### Locating a target value of shear modulus among crystals that contain tantalum

This section describes a search among 9 crystals that contain tantalum for a shear modulus of 37 GPa (tolerance 6 GPa). Candidates were calculated sequentially with PET-OMAD-S in UPET.

The volume per atom of each candidate, as known from earlier calculations, is listed in the table below.

| candidate | structure | volume per atom (Å³) |
|---|---|---|
| TaGaGeC | R3m | 16.8 |
| TaWCN | P31m | 10.5 |
| ZrTaVSi6 | P2 | 14.3 |
| Ta2Nb2V3N7 | C2/m | 9.7 |
| Ta2Nb2C3 | R3m | 12.2 |
| Hf2TaC2N | P3m1 | 11.5 |
| Ta2GeC | Immm | 14.6 |
| YTaSe4 | P2/c | 24.2 |
| TiTaMo2 | Pmmm | 15.8 |

For crystals that contain tantalum, earlier calculations indicate that the shear modulus is mostly lower where the volume per atom is larger. This relation informed the order in which candidates were examined. The first calculation, for Ta2GeC, yields a shear modulus of 76 GPa. Being above the target, this result points to a larger volume per atom. TaGaGeC, with 16.8 Å³, was therefore calculated next and gives 20 GPa. A straight line through the last two results puts the target at a volume per atom of about 16.1 Å³. Of the remaining candidates, TiTaMo2 comes closest (15.8 Å³), and it gives 45 GPa. Although the rule guiding the search, combined with the results of three runs, indicates that the desired crystal should have a volume per atom of between 15.8 Å³ and 16.8 Å³, none of the candidates still to be tried lies in that range, and the search therefore ends here. The value closest to the target of 37 GPa was 45 GPa, for TiTaMo2.